For Ga2C3N6 (R-3c), the share of Ga replaced by In giving a density of 3.426 g/cm³ within 0.020 g/cm³ is sought through PBEsol calculations in the unnamed code. Within this study, simulations are restricted to 0, 25, 50, 75 and 100 %.

Starting from 100 %, the result is 3.738 g/cm³. An initial calculation at the limit of the range gave a value above the target. Only settings in one direction are therefore left, and 50 % follows with 3.616 g/cm³. Further along, at 0 %, the result is 3.421 g/cm³. This value is within the tolerance, and the search stops here after three runs. Exactly 3.426 g/cm³ corresponds, by interpolation, to roughly 1.3 %.